**Search over biaxial strain in the (001) plane for a wanted in-plane stress of Nb3Ir (Pm-3n)**

This workflow looks for the biaxial strain in the (001) plane that brings the in-plane stress of Nb3Ir (Pm-3n) to 11.31 GPa, allowing a deviation of 1.00 GPa, and answers the question with PBEsol calculations in VASP. Calculations are limited to a fixed set of settings, namely -2.4, -1.2, +1.2 and +2.4 %.

A first calculation at −1.2 % yields −6.44 GPa. It is known that more stretching needs more tensile stress. With the value so far too low, the workflow continues on the side this indicates and calculates +1.2 %, which yields 5.78 GPa.

From the last two points, a linear estimate places the target at roughly +2.3 %. The run at +2.4 %, the closest setting on offer, returns 10.94 GPa. The result is within the tolerance, so the workflow accepts it and stops the search.